I looked for the biaxial strain in the (001) plane that brings the mean nearest-neighbour distance of Hf2CN (P4/mmm) to 2.2673 Å, within 0.0030 Å, using PBE in GPAW and trying one setting after another. The settings open to us are -2.4, -1.6, -0.8 and 0 %, and no other values can be run.

To begin with I tried 0 %, which gave 2.3011 Å.

Since the value was too high and stretching a crystal usually moves its atoms apart, the sensible next step was -1.6 %. It gave 2.2657 Å. Since this lies within the tolerance, the search was complete after two runs.